For ZrHfS4 (C2/m), the biaxial strain in the (100) plane is sought at which the strain normal to the plane equals -0.469 % within a tolerance of 0.040 %. The calculations are done with PET-OMat-S+D3(BJ) in UPET. Runs are possible at -1, -0.5, +0.5 and +1 %, and at no intermediate or other setting.

At +0.5 %, the first calculation yields -0.215 %.

The current value is too high. It is known that a crystal that is stretched in a plane usually gets thinner across it, so the search continues with +1 %, which yields -0.445 %. This lies within the tolerance of the target value, and no further runs are needed.